Objective: identify which of 14 crystals of four elements has a formation energy of −2.48 eV/atom, within 0.10 eV/atom. The formation energy is calculated with revPBE in SIESTA 5.4.2, one candidate at a time.

Mean nearest-neighbour distance for each candidate, from earlier calculations:

| candidate | structure | mean nearest-neighbour distance (Å) |
|---|---|---|
| Ti2SiPb3O9 | P4/mmm | 2.081 |
| ZrHfGe2O8 | I-4 | 1.879 |
| Zr3HfTi4Si8 | Pmm2 | 2.671 |
| CoNi3PdPt3 | P-4m2 | 2.607 |
| Ti2SnPb3O9 | P4/mmm | 2.162 |
| Sc4AlGaN6 | Cm | 2.012 |
| HfTaPb2O6 | P4/mmm | 2.224 |
| Sn3TeSeS | Imm2 | 2.976 |
| BaCaNb2O6 | Amm2 | 2.191 |
| ScGeSbTe4 | Cmme | 3.015 |
| Zn5Te2Se2S | R3m | 2.508 |
| Ni3CuAu2Sn6 | P-3m1 | 2.642 |
| CaLa2SnO6 | R-3 | 2.204 |
| Ta2NbVC2 | P3m1 | 2.157 |

Guide for crystals of four elements: a larger mean nearest-neighbour distance mostly means a higher formation energy, according to earlier results. The first candidate is ScGeSbTe4, with a formation energy of −0.38 eV/atom. The last value is too high. Moving to a smaller mean nearest-neighbour distance, the next candidate is HfTaPb2O6, with 2.224 Å. It gives −2.21 eV/atom. By a linear estimate from the last two results, the target lies at a mean nearest-neighbour distance near 2.107 Å. Ti2SiPb3O9, at 2.081 Å, is the closest remaining candidate and gives −2.11 eV/atom. The result for Ti2SiPb3O9 moved away from the target, contrary to the rule of thumb. The mean nearest-neighbour distance is therefore not the only factor. The search continues. Since the value exceeds the target, Sc4AlGaN6 is chosen next for its smaller mean nearest-neighbour distance of 2.012 Å. Result: −1.48 eV/atom. The rule of thumb fails for Sc4AlGaN6, whose result moved away from the target. The mean nearest-neighbour distance is not the sole influence. Further candidates follow. To bring the value down, a crystal with a smaller mean nearest-neighbour distance is taken: ZrHfGe2O8, at 1.879 Å. Its result is −2.45 eV/atom. This crystal satisfies the requirement, so no further candidates are checked. Total: five runs.